### Screening crystals of two elements for a specified volume per atom

Of 10 crystals of two elements, which reaches a volume per atom of 18.47 Å³, within 0.60 Å³? Calculations with PBE in VASP 6.6.1 answer this, one candidate at a time. The following table gives the known mean atomic mass of each candidate.

```
candidate            mean atomic mass (u)
YZr2 (cubic Laves)                  90.45
In2Ge (CdI2 type)                  100.76
GaP (P-3m1)                         50.35
Li3H2 (P4/mbm)                       4.57
Mo2Br (cubic Laves)                 90.60
SiO2 (Fd-3m)                        20.03
In3Sb (Immm)                       116.55
Zn2O3 (Fd-3m)                       35.75
CaMn3 (Cu3Au type)                  51.22
Si7N (P6_3mc)                       26.33
```

For crystals of two elements, earlier results link a higher mean atomic mass to a larger volume per atom in most cases. The choice follows this rule. The search starts with In3Sb, which gives 28.25 Å³. The value lies above the target, so CaMn3 is chosen for its lower mean atomic mass, 51.22 u. It yields 17.96 Å³. The result is within the tolerance. This crystal is the one sought, found after two runs.